## Finding the pressure at which LaAgSO (P3m1) reaches the wanted lattice parameter c

At what pressure does the lattice parameter c of LaAgSO (P3m1) come to 5.746 Å, within 0.002 Å? The runs below, done with PBEsol in GPAW 26.7.0, answer this. Keep in mind that we can run it at 0, 0.5, 1 and 1.5 GPa, and at no other setting.

The first run was at 0.5 GPa, with a result of 5.773 Å.
Up to now the value is too high. It is known that pressure usually shortens the lattice parameters. Following that, the search moves on to 1 GPa, where the result is 5.759 Å.
Going by a straight line through the last two points, the target should be reached near 1.46 GPa. The nearest available setting, 1.5 GPa, gave 5.746 Å.
That meets the target within the tolerance, so there was no need to go further. In all, the search used three runs.